Strain along [010] under uniaxial stress as a handle on the band gap of Si5GeN8 (Pm)

At which strain along [010] under uniaxial stress does the band gap of Si5GeN8 (Pm) come to 3.528 eV, within 0.030 eV? Calculations with LDA in CP2K answer this. The crystal structures were relaxed beforehand with r2SCAN, a different method from the one used for these values. Keep in mind that calculations are possible at -1, 0, +1 and +2 % only.

The first run, at 0 %, gives 3.984 eV. This is too high, and a single run does not show which way to go, so a second run is made at -1 %. It gives 4.067 eV. Wrong direction. On the other side, at +2 %, the result is 3.544 eV. The target of 3.528 eV is now met within the tolerance, and the search is complete.